## Finding the biaxial strain in the (110) plane that gives Ga2Pt (antifluorite) a chosen strain normal to the plane

For Ga2Pt (antifluorite), we look for the biaxial strain in the (110) plane at which the strain normal to the plane comes to 2.522 %, within 0.300 %. Each run is a calculation with PBEsol in the unnamed plane-wave code. Calculations are available only at the following settings: -2, -1, +1 and +2 %.

The first run, at +2 %, gives −3.124 %. The value so far is too low. Since a crystal that is stretched in a plane usually gets thinner across it, the next setting should lie on the side this indicates, so we try +1 %. It gives −1.502 %.

Since the last step helped but did not go far enough, the next run is at −1 %. It gives 1.238 %. A straight line through the last two runs reaches the target at about −1.9 %. The nearest available setting is −2 %, which gives 2.478 %. That is close enough to 2.522 %, and the search stops after four runs.

All the runs discussed so far appear in the table below, listed in the order they were done.

| strain (%) | normal strain (%) |
|---|---|
| 2 | −3.124 |
| 1 | −1.502 |
| −1 | 1.238 |
| −2 | 2.478 |